## Thickness of a hydrogen-capped film with (111) faces required for a target ionisation energy in C (diamond)

This memo describes a search for the thickness of a hydrogen-capped film with (111) faces at which C (diamond) has an ionisation energy of 3.68 eV, within 0.03 eV. Each run is a calculation with r2SCAN in VASP 6.6.1. The available settings are limited to 4.1, 6.2, 8.2 and 10.3 Å, and no runs are possible between or beyond them.

The search begins at 10.3 Å. The result is 3.60 eV. The starting setting sat at the edge of what is available, and the value it produced is too low. That leaves only settings on one side. Running 8.2 Å next gives 3.69 eV. The value falls within the tolerance of the target, which completes the search in two runs.